For AlGaIn2P4 (Cm), the biaxial strain in the (001) plane giving a volume per atom of 23.309 Å³ within 0.040 Å³ is searched for, using GFN1-xTB as implemented in tblite. The settings considered here are restricted to -3, -2, -1 and 0 %.

At 0 %, a value of 23.811 Å³ is obtained.

It is known that stretching a crystal usually gives it more volume. With the current value too high, the calculation was therefore repeated at −2 %, which yielded 23.317 Å³.

The result is therefore sufficiently close to the target of 23.309 Å³, and no further runs were needed.